We look for the biaxial strain in the (001) plane at which YSc2InN4 (P4/mmm) has a volume per atom of 12.75 Å³. A difference of 0.03 Å³ is allowed. The runs use PBEsol in VASP 6.6.1. The choice is limited to -1, 0, +1 and +2 %. A run at a setting in between is not possible.

We begin with 0 % and obtain 12.42 Å³.

With the value too low, and knowing that stretching a crystal usually gives it more volume, we choose +2 %. This run gives 12.76 Å³. This meets the target. The search is over after two runs.